This section searches 11 crystals that contain oxygen for a minimum direct gap of 3.07 eV, within 0.30 eV. Calculations are done individually with VASP, using mBJ. Geometry relaxation had been carried out with PBE and was not repeated here.

The table below gives the mean atomic mass for each candidate.

| candidate | mean atomic mass (u) |
|---|---|
| Ge2CO6 (C222) | 28 |
| Hf2SiSnO8 (I-4m2) | 53 |
| CO2 (C2/c) | 15 |
| Y2ZrO5 (Cmcm) | 44 |
| AlGa2Cu3O6 (C2/m) | 38 |
| In2O3 (Ia-3) | 56 |
| Sr4Sb2O (I4/mmm) | 87 |
| ZnAl4CdO8 (F-43m) | 30 |
| K2GeO3 (C2/c) | 33 |
| YAgSO (I-4m2) | 61 |
| RbClO4 (F-43m) | 31 |

For crystals that contain oxygen, earlier results indicate that a higher mean atomic mass mostly goes with a smaller minimum direct gap. The next candidate is chosen on this basis. First run: Hf2SiSnO8, with a minimum direct gap of 5.04 eV. Above target. Next is YAgSO, with a higher mean atomic mass (61 u). Result: 2.11 eV. Fitting a straight line to the last two points, the target corresponds to a mean atomic mass near 58 u. In2O3, at 56 u, is the nearest candidate left and yields 2.89 eV. This crystal is the one sought, and the search ends.